## The biaxial strain in the (001) plane at which W2Mo2Se5S3 (Pm) reaches a given density

The runs below search for the biaxial strain in the (001) plane that gives W2Mo2Se5S3 (Pm) a density of 8.10 g/cm³, allowing 0.04 g/cm³ either way. They were done with GFN1-xTB in tblite. Within this data set, results can only be looked up at -2.4, -1.2, 0, +1.2 and +2.4 %.

At 0 %, the first calculation gives 7.86 g/cm³. We know that stretching a crystal usually lowers its density. With the value so far too low, the next run is placed at -2.4 %. It gives 8.21 g/cm³. From a straight line through the last two points, the target lies at about -1.6 %. The run at -1.2 %, which is closest to that, gives 8.03 g/cm³. No setting meets the tolerance. The target of 8.10 g/cm³ lies between the results for -2.4 % and -1.2 %, which are neighbouring settings, but neither result is close enough. The closest is -1.2 %, with 8.03 g/cm³. A straight line between the two results reaches 8.10 g/cm³ at about -1.7 %.

The table below lists all of the runs described above, in the order in which they were made.

\begin{tabular}{lr}
\hline
strain (\%) & density (g/cm³) \\
\hline
0 & 7.86 \\
-2.4 & 8.21 \\
-1.2 & 8.03 \\
\hline
\end{tabular}